We look for the pressure at which Ru (hcp) has a mean nearest-neighbour distance of 2.636 Å, within 0.001 Å. All runs use PBEsol in SIESTA 5.4.2. The available settings are limited to 0, 2.5, 5, 7.5 and 10 GPa.

The first run, at 7.5 GPa, gives 2.620 Å. It is known that pressure usually brings the atoms closer together. With the value too low, the next setting is 2.5 GPa, and it gives 2.630 Å. By a straight line through the last two points, the target lies near -0.5 GPa. At 0 GPa, the closest available, the result is 2.636 Å. That lies within tolerance of the target of 2.636 Å. The search ends after three runs.